# Solving for the pressure at which In2Pt (antifluorite) reaches a target maximum zone-centre phonon frequency without LO shift

At which pressure does the maximum zone-centre phonon frequency without LO shift of In2Pt (antifluorite) come to 116.0 cm⁻¹, within 0.6 cm⁻¹? We answer this with SevenNet-0 calculations in SevenNet. The available settings are 0, 1, 2, 3 and 4 GPa. No others can be used.

The search begins at 0 GPa. This gives 109.7 cm⁻¹. An extreme setting was tried first. The value there is too low. Only one direction is left open. Setting 1 GPa is run next. It yields 112.8 cm⁻¹. Draw a straight line through the last two points. It meets the target near 2.0 GPa. At 2 GPa, the closest setting, we get 115.8 cm⁻¹. The target of 116.0 cm⁻¹ is met within the tolerance. The search stops here.